Calculations with PET-OMat-S, performed with UPET, are used to establish at which pressure the density of ScAl2Ga3N6 (P3m1) comes to 4.60 g/cm³ within 0.01 g/cm³. The settings open to calculation are restricted to 0, 2, 4 and 8 GPa.

A first calculation is made at 2 GPa, giving 4.63 g/cm³.

Because the current result is too high and pressure raises the density, the search proceeds to 0 GPa. The value found there is 4.58 g/cm³. No setting meets the tolerance. The settings 0 GPa and 2 GPa are neighbours, and their results enclose the target of 4.60 g/cm³ without either coming close enough. Of the two, 0 GPa comes closest, giving 4.58 g/cm³. Interpolating linearly between them, the target would be reached at about 0.8 GPa.